The pressure at which ZnS (zinc blende) attains a given maximum zone-centre phonon frequency without LO shift

A search was made for the pressure at which the maximum zone-centre phonon frequency without LO shift of ZnS (zinc blende) equals 289.39 cm⁻¹ to within 3.00 cm⁻¹, using PBE as implemented in Quantum ESPRESSO 7.5. Only the settings 0, 1.5, 3 and 6 GPa can be examined, as the runs are restricted to these values.

At 3 GPa, the initial run yields 280.60 cm⁻¹. The result lies below the target. To find out which way to go, a further run at 1.5 GPa was performed, which gives 271.35 cm⁻¹. Reversing direction, the calculation at 6 GPa gives 297.60 cm⁻¹. Although the target of 289.39 cm⁻¹ lies between the values obtained at the neighbouring settings 3 GPa and 6 GPa, neither value is within the tolerance, so the search found no setting. The nearest result, 297.60 cm⁻¹, belongs to 6 GPa, and interpolating along a straight line gives about 4.6 GPa as the point where the target would be reached.